For MgZnAl4O8 (F-43m) I wanted the biaxial strain in the (111) plane at which the minimum direct gap reaches 6.296 eV, within 0.030 eV. I searched for it with HSE06@PBE calculations in GPAW. The geometries were relaxed with PBE in a separate step before I ran these calculations. The settings are limited to -2, -1, 0, +1 and +2 %, so any run has to use one of them.

My first run was at 0 %. It gave 6.139 eV. The result lies below the target, but one run says nothing about the direction, so I added a run at -2 %. That gave 6.309 eV.

Since this lies within the tolerance, no further runs were needed. The search took two runs in total. By interpolating between the runs, I place the exact target of 6.296 eV at about -1.85 %.